### Setting the density of AlCuTe2 (I-42d) by biaxial strain in the (001) plane

The aim is to find the biaxial strain in the (001) plane at which AlCuTe2 (I-42d) has a density of 5.25 g/cm³ to within 0.01 g/cm³, using optB86b-vdW+U in VASP. The settings open to us are limited to -2.4, -1.6, -0.8 and 0 %.

A first calculation at 0 % yields 5.18 g/cm³.

At this stage the value is too low. Given that stretching a crystal usually lowers its density, the next setting is −1.6 %, at 5.25 g/cm³.

This is close enough to 5.25 g/cm³, and the search ends after two runs.